### Electron affinity across films with (11-20) faces

The aim is an electron affinity of 3.919 eV, within 0.050 eV, among 10 films with (11-20) faces. Each candidate gets its own LDA calculation in VASP 6.6.1.

The table below collects the band gap of each candidate, known from previous calculations.

```
candidate        crystal structure    film  band gap (eV)
GaInAsN(11-20)                 R3m   3.7 Å          1.739
Al2BiAs(11-20)                 R3m   8.4 Å          0.664
CdPbTe2(11-20)                R-3m   4.4 Å          0.921
YAgSe2(11-20)                 P3m1   8.3 Å          1.645
AlGaPN(11-20)                 P3m1   8.6 Å          1.184
SbAs(11-20)                    R3m   6.1 Å          0.175
AlInAsP(11-20)                 R3m  10.1 Å          0.813
K2BrCl(11-20)                 R-3m   6.6 Å          3.855
Zn5Se2S3(11-20)                R3m   7.6 Å          2.310
MgSnSeS(11-20)                 R3m   3.9 Å          2.198
```

Among films with (11-20) faces, a larger band gap has mostly gone with a smaller electron affinity in earlier results, so the choice is made with that in mind. A first calculation on Zn5Se2S3(11-20) returns 3.770 eV. With the value too low, GaInAsN(11-20) comes next for its smaller band gap of 1.739 eV, and it gives 3.884 eV. Found it. This crystal meets the tolerance after two runs.